Using PBE in the unnamed plane-wave code, we search for the biaxial strain in the (0001) plane at which the density of Al3CuPt (P3m1) lies within 0.020 g/cm³ of 7.254 g/cm³. In this exercise the calculations can be carried out only at the settings -1, 0, +1 and +2 %, so the answer must be chosen from among these values.

We begin at 0 % and obtain 7.143 g/cm³.

So far the value is too low. Since stretching a crystal usually lowers its density, the next setting should lie on the side that corrects this, and we therefore try -1 %, which gives 7.249 g/cm³.

That settles it: -1 % gives 7.249 g/cm³, which meets the target of 7.254 g/cm³ after two runs.